The goal is a formation energy of −0.43 eV/atom, within 0.03 eV/atom. The candidates are 11 crystals of space group Pmm2 that contain silicon. We compute them one by one using PET-OMAD-S in UPET. We start from what earlier calculations give us. That is the mean nearest-neighbour distance of every candidate, listed below.

| candidate | mean nearest-neighbour distance (Å) |
|---|---|
| Nb2W2Si3Ge | 2.5510 |
| ZrTiMo2Si4 | 2.5442 |
| TaNbSiGe | 2.6295 |
| ZrSi3Ge3C | 2.1787 |
| Si2SnC | 2.1126 |
| Si5Ge6Pb | 2.4211 |
| HfTi3Si2Ge2 | 2.6228 |
| HfTi3Si8 | 2.5048 |
| Si3GeSnC3 | 2.0167 |
| HfNbSiGe | 2.6362 |
| GaCu6Si | 2.5219 |

For crystals of space group Pmm2 that contain silicon, a larger mean nearest-neighbour distance mostly goes with a lower formation energy. That is what earlier results show. So it guides which candidate we pick.

The search begins with Nb2W2Si3Ge. Its formation energy is −0.24 eV/atom. Above target. We go to HfNbSiGe, with its larger mean nearest-neighbour distance of 2.6362 Å, and get −0.46 eV/atom. That result falls inside the tolerance. The search ends here with this crystal, after two runs.